Target for WMoSe2S2 (single layer): a mean nearest-neighbour distance of 2.4279 Å, within 0.0010 Å. I vary the biaxial strain in its plane and calculate each setting with Stillinger-Weber in LAMMPS 22 Jul 2025. My calculations are restricted to 0, +0.75, +1.5 and +2.25 %, so the answer has to come from those runs.

Starting point: +2.25 %, giving 2.4585 Å. The value so far is too high. Since stretching a crystal usually moves its atoms apart, I moved to +0.75 %, which gives 2.4384 Å. A straight line through the last two runs reaches the target at about −0.03 %. The nearest available setting is 0 %, which gives 2.4286 Å. That is inside the tolerance, and I need no further runs.